**Finding a crystal with a chosen defect formation energy among nickel vacancies**

Among 8 nickel vacancies, one with a defect formation energy of 0.248 eV (tolerance 0.030 eV) is sought. Candidates are calculated one after the other with PET-OMAD-S in UPET. Earlier calculations provide the outward shift of the neighbours for every candidate, as summarised below.

```
candidate,crystal structure,defect,mean outward shift of neighbours (Å)
NiB,Cmcm,"Ni vacancy, cell of 23 atoms",-0.02
NiTe,NiAs type,"Ni vacancy, +0.5% biaxial strain in the (0001) plane, cell of 31 atoms",-0.02
Al4Ni3,C2/m,"Ni vacancy (8-fold site), cell of 34 atoms",-0.02
Ni2P,P-62m,"Ni vacancy (4-fold site), cell of 26 atoms",-0.10
NiS,P4_2/mmc,"Ni vacancy, cell of 31 atoms",0.01
Al5Ni3,C2/m,"Ni vacancy (site 1 of 2), cell of 31 atoms",0.01
Ni3Sn,Pmmn,"Ni vacancy (site 2 of 2), cell of 31 atoms",0.00
NiAs,NiAs type,"Ni vacancy, cell of 31 atoms",-0.05
```

Since earlier results for nickel vacancies show that a larger outward shift of the neighbours mostly goes with a higher defect formation energy, the outward shift of the neighbours serves as a guide in this search.

1. Starting with the Ni vacancy in NiS, we obtain a defect formation energy of 0.814 eV.
2. Since the value is too high, the next candidate is the Ni vacancy in NiB, with a smaller outward shift of the neighbours of -0.02 Å. Its result is 1.397 eV.
3. Contrary to the rule of thumb, the Ni vacancy in NiB lies further from the target than before. So the outward shift of the neighbours does not decide alone, and we go on. Since the value is too high, the next candidate is the Ni vacancy in Ni2P, with a smaller outward shift of the neighbours of -0.10 Å. Its result is 0.169 eV.
4. The result lies below the target. We therefore move to a larger outward shift of the neighbours and calculate the Ni vacancy in NiAs (-0.05 Å), which yields 0.236 eV.

The search is complete after four runs, with this crystal as the result.